Here, 8 crystals of four elements are candidates for an effective electron mass of 0.47 mₑ, with a tolerance of 0.02 mₑ. Their effective electron masses are calculated singly with PBE, run in SIESTA 5.4.2, until one fits. Before these calculations, the structures were relaxed with a different method, PBEsol. The table below lists the candidates together with their minimum direct gap, as obtained in earlier calculations.

```
candidate,structure,minimum direct gap (eV)
Sr2TiSnO6,Pmm2,2.81
LiGaSeS,Pmn2_1,0.90
Ca2HfSnO6,P4/mmm,3.17
Sr2ZrTiO6,P4/mmm,2.14
LuGa2InO6,P-3m1,1.84
BaSrHf2O6,I-42m,3.94
ScAl4GaN6,Cm,3.58
GaIn2BN4,Pm,0.84
```

The choice of candidates is guided by a trend seen in earlier results for crystals of four elements, in which a larger minimum direct gap is mostly accompanied by a larger effective electron mass.

Calculated first, LuGa2InO6 has an effective electron mass of 0.27 mₑ.

Since the value is too low, the next candidate should have a larger minimum direct gap. Sr2TiSnO6, with 2.81 eV, gives 1.04 mₑ.

The target should lie near a minimum direct gap of 2.09 eV, by a straight line through the last two results. Sr2ZrTiO6 has 2.14 eV, the nearest value left. The calculation gives 0.65 mₑ.

The results gathered so far, read alongside the guiding rule, place the minimum direct gap of the sought crystal somewhere between 1.84 eV and 2.14 eV. No untested candidate sits within those bounds, and so the search ends here. The closest value came from Sr2ZrTiO6, with 0.65 mₑ.